Ta5NbC6 (Pmmm): adjusting biaxial strain in the (001) plane to reach a wanted density

The aim here is a density of 13.65 g/cm³ for Ta5NbC6 (Pmmm), accurate to 0.03 g/cm³, and the setting to vary is the biaxial strain in the (001) plane. All runs use PBEsol in Quantum ESPRESSO. We should keep in mind that runs can only be made at the following settings: -1.5, -0.75, 0, +0.75 and +1.5 %.

The first calculation is done at +0.75 %. It gives 13.38 g/cm³. The value so far is too low. Since stretching a crystal usually lowers its density, the next setting should lie on the side this indicates, and so we take -0.75 %, which gives 13.66 g/cm³. This result is within the tolerance, so the search is finished. Between the runs, by interpolation, precisely 13.65 g/cm³ corresponds to about -0.696 %.